The film height of Ge5Sn3Se4S4 (single layer) should come to 8.126 Å, within 0.006 Å. Runs with PBEsol in GPAW 26.7.0 search for the biaxial strain in its plane that gives it. The only available settings are 0, +1, +2 and +3 %.

At 0 %, the first run gives 8.164 Å. Because the first run already sits at the end of the available range and its result is too high, the search continues on the one remaining side with +2 %, which yields 8.091 Å. Drawing a straight line through the last two results puts the target near +1.0 %. The closest available setting is +1 %, which gives 8.129 Å. This is within tolerance of the target, so the search ends.